Let us find, among 12 crystals of space group P6_3/mmc, one whose Debye temperature is 652 K within 20 K. We calculate the candidates one by one with PBEsol in the unnamed plane-wave code. For each candidate, the volume per atom is known from earlier calculations and is shown in the table.

\begin{tabular}{lr}
\hline
candidate & volume per atom (Å³) \\
\hline
InTlS2 & 23.32 \\
LiAgGe & 16.35 \\
CeNiAs & 18.52 \\
Ti3AlC2 & 12.43 \\
LaInGe & 25.28 \\
CaCuN & 13.01 \\
YTaN2 & 11.82 \\
TiRe2 & 15.90 \\
Ti3SiC2 & 11.74 \\
Ta2Al3C4 & 11.05 \\
TiNb2AlC2 & 12.83 \\
Mg3ZnAg2 & 18.62 \\
\hline
\end{tabular}

Earlier results for crystals of space group P6_3/mmc show that those with a larger volume per atom mostly have a lower Debye temperature. We use this to guide the choice. We start with Ti3AlC2, which gives 792 K. That's above the target. Next is TiRe2, whose volume per atom is larger at 15.90 Å³, and it gives 297 K. A linear estimate from the last two results suggests a volume per atom of roughly 13.41 Å³. We take CaCuN, whose volume per atom of 13.01 Å³ is nearest, and get 459 K. Since the result is too low, TiNb2AlC2 comes next. Its volume per atom of 12.83 Å³ is smaller. The calculation gives 659 K. This crystal fits the target, and the search is done.